We wanted to find the strain along [0001] under uniaxial stress at which the mean nearest-neighbour distance of CoPtO2 (R-3m) came to 1.9563 Å, within 0.0007 Å, and answered this with PBE calculations in CP2K 2026.2. Calculations were limited to the settings 0, +0.75, +1.5 and +2.25 %.

We began at +0.75 % and obtained 1.9463 Å. Given a value that was too low, and given that stretching a crystal usually moves its atoms apart, the search moved to +1.5 %. The calculation returned 1.9511 Å. From the last two runs, a linear estimate put the target at about +2.31 %. The nearest setting we could use was +2.25 %. It gave 1.9560 Å. The result was close enough to 1.9563 Å, within the tolerance, and the search stopped here.